Among 10 crystals of three elements, I looked for one with a degree of spin polarisation near the Fermi level of 39.3 % to within 3.0 %. The calculations were done with optB88-vdW in VASP 6.6.1, one candidate at a time. The relaxation of the structures was done separately, with PBE+D3(BJ), before these calculations. The mean atomic mass of each candidate is already known and is listed below.

| candidate | mean atomic mass (u) |
|---|---|
| VBiSe4 (P-6m2) | 95.97 |
| VMoS4 (P-6m2) | 45.86 |
| VAsSe4 (P-6m2) | 73.62 |
| VSbSe4 (P-6m2) | 81.43 |
| VPtSe4 (C2/m) | 93.65 |
| HfVS4 (C2/m) | 59.61 |
| HfVS4 (P2/m) | 59.61 |
| VPSe4 (P-6m2) | 66.30 |
| VSbCl8 (Cmmm) | 45.63 |
| Re2TeSe3 (P3m1) | 122.82 |

What helps here is that, for crystals of three elements, earlier results show a higher mean atomic mass mostly going with a lower degree of spin polarisation near the Fermi level. I picked candidates on that basis. The first candidate was VBiSe4, with a degree of spin polarisation near the Fermi level of 15.4 %. The value is too low, so the next choice was VSbSe4, whose mean atomic mass is lower at 81.43 u. It came out at 24.8 %. That is too low, so the next candidate has a lower mean atomic mass: VPSe4, with 66.30 u. It gave 18.3 %. Here the rule of thumb failed: VPSe4 moved the result away from the target. Other things besides the mean atomic mass play a part, and the search went on. Since the result is below the target, I moved to a lower mean atomic mass and took VMoS4 (45.86 u), which gave 37.3 %. Since that is close enough to 39.3 %, this crystal is the one the search was meant to find, and the search ends after four runs.